### Determination of the biaxial strain in the (111) plane that yields a target static permittivity in SiGe3C4 (P-43m)

Calculations with PBEsol in VASP are used to find the biaxial strain in the (111) plane at which the static permittivity of SiGe3C4 (P-43m) is 10.67, within 0.03. The set of settings at which runs are possible is limited to -3, -1.5, 0, +1.5 and +3 %.

The initial run is made at 0 % and yields 10.91. As the result is too high and its dependence on the setting is not yet known, a second run follows at +3 %, which yields 11.44. A linear estimate from the last two runs gives about −1.4 %. Since −1.5 % is the nearest available setting, it is used next, yielding 10.72. The change was in the right direction but insufficient, so the next run is made further on, at −3 %. It yields 10.59. Neither −3 % nor −1.5 % gives a result within the tolerance, although they are neighbouring settings and the target, 10.67, lies between their results. The closest result is 10.72, for −1.5 %. A linear estimate places the target at about −2.1 %.